Strain along [111] under uniaxial stress as a means to set the density of Zn2CuAu (Heusler)

The question is at which strain along [111] under uniaxial stress the density of Zn2CuAu (Heusler) reaches 11.042 g/cm³, within 0.007 g/cm³. Calculations with PBE in Quantum ESPRESSO 7.5 answer it. The available runs are limited to -2, -1, 0, +1 and +2 %.

The first setting is 0 %. It gives 11.101 g/cm³. The next run uses +2 % and gives 11.038 g/cm³. This choice follows from the last result, which was too high, and from the fact that stretching a crystal usually lowers its density. The search ends here. At +2 %, the value is 11.038 g/cm³, within the tolerance. It took two runs.